For AlGa3O6 (Cm), the question is which pressure gives a volume per atom of 10.166 Å³ within 0.020 Å³. It is answered with SevenNet-0 calculations, run in SevenNet. Only the settings 0, 2, 4 and 8 GPa are available for runs.

A first run is made at 0 GPa. It gives 10.671 Å³.

It is known that pressure lowers the volume per atom. As the value obtained so far is too high, the search moves to 4 GPa, and the result there is 10.411 Å³.

Following a straight line through the last two runs, the target lies near 7.8 GPa. The next run uses 8 GPa, the nearest setting, and gives 10.180 Å³.

This meets the target of 10.166 Å³ within the tolerance, and no further runs are needed.